Matching a wanted defect formation energy among point defects in crystals that contain phosphorus

Among 11 point defects in crystals that contain phosphorus, we look for one whose defect formation energy is 4.765 eV, give or take 0.100 eV, using r2SCAN+D4 in the unnamed code to calculate one candidate after another. Earlier calculations supply one number per candidate, the maximum shift of a host atom:

```json
[
  {"candidate": "GaInP2", "crystal structure": "P3m1", "defect": "P-on-In antisite, cell of 36 atoms", "max. shift of a host atom (Å)": 0.250},
  {"candidate": "Al2GaAs2P", "crystal structure": "P3m1", "defect": "P-on-Ga antisite, cell of 24 atoms", "max. shift of a host atom (Å)": 0.070},
  {"candidate": "NaLiAsPN4", "crystal structure": "I-4", "defect": "Li vacancy, cell of 31 atoms", "max. shift of a host atom (Å)": 0.089},
  {"candidate": "AlGa6P4N3", "crystal structure": "R3m", "defect": "N-on-P antisite (site 2 of 4), cell of 56 atoms", "max. shift of a host atom (Å)": 0.359},
  {"candidate": "AlGa3P2N2", "crystal structure": "P3m1", "defect": "P vacancy (next to 3 Al and 1 Ga), +2.4% biaxial strain in the (0001) plane, cell of 31 atoms", "max. shift of a host atom (Å)": 0.148},
  {"candidate": "Al2In2BiP3", "crystal structure": "Pm", "defect": "Bi-on-In antisite (next to 1 Bi and 3 P), cell of 32 atoms", "max. shift of a host atom (Å)": 0.256},
  {"candidate": "In4AsPO10", "crystal structure": "P1", "defect": "O vacancy (site 5 of 10), cell of 31 atoms", "max. shift of a host atom (Å)": 0.286},
  {"candidate": "Cd2PCl", "crystal structure": "R3m", "defect": "Cl vacancy, cell of 27 atoms", "max. shift of a host atom (Å)": 0.793},
  {"candidate": "Ca3Zn2Cu2P4", "crystal structure": "P-3m1", "defect": "P vacancy (3-fold site), cell of 32 atoms", "max. shift of a host atom (Å)": 0.045},
  {"candidate": "Al3GaP4", "crystal structure": "P-43m", "defect": "P vacancy, cell of 31 atoms", "max. shift of a host atom (Å)": 0.213},
  {"candidate": "In4PN3", "crystal structure": "P-43m", "defect": "P vacancy, cell of 31 atoms", "max. shift of a host atom (Å)": 0.231}
]
```

A pattern from earlier results for point defects in crystals that contain phosphorus helps here: those whose maximum shift of a host atom is larger mostly have a defect formation energy that is lower. For the N-on-P antisite in AlGa6P4N3, the first candidate, the result is -0.142 eV. Since the result is too low, the search turns to the P vacancy in Ca3Zn2Cu2P4, whose maximum shift of a host atom is smaller at 0.045 Å. Its result is 4.705 eV. This crystal meets the target, and the search stops here.